### Looking through silicon vacancies in crystals that contain silicon for a given defect formation energy

Among 11 silicon vacancies in crystals that contain silicon, I searched for one with a defect formation energy of 2.988 eV, within 0.400 eV. The calculations used r2SCAN in VASP, one candidate per run. From earlier calculations we have the outward shift of the neighbours for each candidate:

```
candidate     crystal structure                                       defect  mean outward shift of neighbours (Å)
Si10GeSn                     Cm  Si vacancy (site 1 of 10), cell of 35 atoms                                 -0.21
BeSiN2                    I-42d                 Si vacancy, cell of 31 atoms                                  0.63
Si11Ge                     Pmm2   Si vacancy (site 5 of 7), cell of 23 atoms                                 -0.11
Zr3Si3N8                     R3                 Si vacancy, cell of 27 atoms                                  0.47
ZrSi5N8                     I-4   Si vacancy (site 1 of 2), cell of 27 atoms                                 -0.10
Si7SnC8                      Pm   Si vacancy (site 1 of 7), cell of 31 atoms                                  0.23
SiSn                       Imm2   Si vacancy (site 3 of 3), cell of 29 atoms                                 -0.46
Zn2Si2GeO8                 C2/m                 Si vacancy, cell of 25 atoms                                  0.23
HfSi2Ge2SnN8                 P1   Si vacancy (site 2 of 2), cell of 27 atoms                                  0.28
SrCaSi                     Pnma                 Si vacancy, cell of 23 atoms                                  0.06
Si3SnO8                    Immm   Si vacancy (site 1 of 2), cell of 35 atoms                                  0.16
```

I went by a trend seen in earlier results for silicon vacancies in crystals that contain silicon. Those with a larger outward shift of the neighbours mostly have a higher defect formation energy. The Si vacancy in SiSn came first. Its defect formation energy is 1.077 eV. This falls short. The Si vacancy in Si10GeSn has a larger outward shift of the neighbours, -0.21 Å, so I tried it next. It gives 2.758 eV. That matches the target of 2.988 eV. The search ends with this crystal, after two runs.